At which biaxial strain in the (001) plane does the volume per atom of Hf4CN3 (Cmmm) reach 11.84 Å³ within 0.02 Å³? Determined by calculations with PET-MAD-S 1.6 in UPET. Calculations can be run at -1, -0.5, 0, +0.5 and +1 % and at no other settings.

At 0 % the value is 11.87 Å³.

Current value: too high. Because stretching a crystal usually gives it more volume, the search moves to -0.5 % and obtains 11.79 Å³.

Neither -0.5 % nor 0 %, the two settings whose results enclose 11.84 Å³, is within tolerance. 0 % is closer, giving 11.87 Å³. A straight line between them places the target at approximately -0.19 %.